### Tuning the density of MgO (rock salt) by biaxial strain in the (111) plane

At which biaxial strain in the (111) plane does the density of MgO (rock salt) reach 3.680 g/cm³, within 0.010 g/cm³? Calculations with LAK in VASP 6.6.1 answer this. The settings available for runs are -3.6, -2.4, -1.2 and 0 %, and no others.

The search begins with a run at 0 %, which gives 3.605 g/cm³.

So far the result is too low. Since stretching a crystal usually lowers its density, the next run uses -1.2 %. The result is 3.679 g/cm³. The tolerance is met, so the search ends. It took two runs in total.